For AlGaIn2Sb4 (Pmm2), we search for the strain along [010] under uniaxial stress that gives a uniaxial stress of -1.061 GPa within 0.200 GPa, using PET-MAD-S 1.6 in UPET. The data set contains runs at -3, -1.5, +1.5 and +3 % only.

We start at -3 % and obtain -1.889 GPa.

Because the value is too low and more stretching needs more tensile stress, the search chooses +1.5 % next. That run returns 0.926 GPa.

A straight line through the two latest runs hits the target at roughly -1.7 %. At -1.5 %, the nearest available setting, the result is -0.928 GPa.

With this result inside the tolerance, the search is complete.